Selecting among crystals that contain carbon by formation energy

Task: find which of 14 crystals that contain carbon has a formation energy of −0.78 eV/atom, within 0.04 eV/atom. Formation energy is calculated one candidate at a time with RPBE in GPAW. The table lists the mean nearest-neighbour distance of every candidate, taken from earlier calculations.

| candidate | structure | mean nearest-neighbour distance (Å) |
|---|---|---|
| TaSiC2 | P3m1 | 1.983 |
| SiC | zinc blende | 1.909 |
| ZrVC2 | P4/mmm | 2.221 |
| TiTa2C3 | I4/mmm | 2.193 |
| TaC | rock salt | 2.248 |
| Si5SnC6 | P31m | 1.928 |
| SiC | P3m1 | 1.907 |
| ZrTa2C3 | I4/mmm | 2.254 |
| Si5GeC6 | P31m | 1.914 |
| YRe2SiC | Cmcm | 2.216 |
| Si5C | P3m1 | 2.154 |
| TaNbC2 | P4/mmm | 2.246 |
| MgNi3C | Pm-3m | 2.085 |
| SiC | rock salt | 2.043 |

In earlier results for crystals that contain carbon, the mean nearest-neighbour distance and the formation energy mostly move in opposite directions. A candidate with a larger mean nearest-neighbour distance is therefore expected to have a lower formation energy.

Starting with Si5GeC6, the calculated formation energy is −0.13 eV/atom. Si5C follows, chosen for its larger mean nearest-neighbour distance of 2.154 Å. Result: 0.27 eV/atom. For Si5C, the result departs from the target despite its mean nearest-neighbour distance. The search goes on. To bring the value down, ZrTa2C3 (mean nearest-neighbour distance 2.254 Å, so larger) is tried: −0.76 eV/atom. This is close enough to −0.78 eV/atom. The crystal sought has been found after three runs.